Search for the share of Ti replaced by V that brings the net spin moment per atom of TiO2 (I4_1/amd) to 0.25 μB, within 0.01 μB. The values are calculated with PBEsol in VASP 6.6.1. The calculations can be done at 25, 50, 75 and 100 % and at no other setting.

A first calculation at 100 % yields 0.33 μB.
The first run used a setting at one end of the range. Its result was too high. Only settings on one side remain. The next run uses 75 % and gives 0.25 μB.
This lies within the tolerance. The search ends.